## Tuning the band gap of NaGaS2 (I-42d) by varying the share of Na replaced by Li

The task is to find the share of Na replaced by Li that gives NaGaS2 (I-42d) a band gap of 2.351 eV within 0.020 eV. Each run is an LDA calculation in GPAW. The crystal structures were relaxed with PBEsol beforehand, and these calculations use those geometries. Only 0, 25, 50, 75 and 100 % are available as settings for the runs.

The first run, at 75 %, gives 2.665 eV. That is too high, and one run does not show which way to go, so the second run is at 100 %. It gives 2.768 eV. The last change went in the wrong direction, so the next run is at 25 % on the other side. That gives 2.473 eV. The direction was right, but the step was too small. Going further to 0 % gives 2.365 eV. With this result inside the tolerance, the search is complete after four runs.